Our task concerns YCl (single layer). We look for the biaxial strain in its plane at which its mean nearest-neighbour distance is 2.755 Å, within 0.001 Å. The calculations use PBEsol and run in VASP. Keep in mind that only a few settings are available. They are -1.2, 0, +1.2 and +2.4 %.

We begin at +1.2 %. The first run gives 2.750 Å. The current value is too low. Here the physics helps, since stretching a crystal usually moves its atoms apart. The next setting is therefore +2.4 %. It gives 2.754 Å. This result is within the tolerance. No more runs are needed.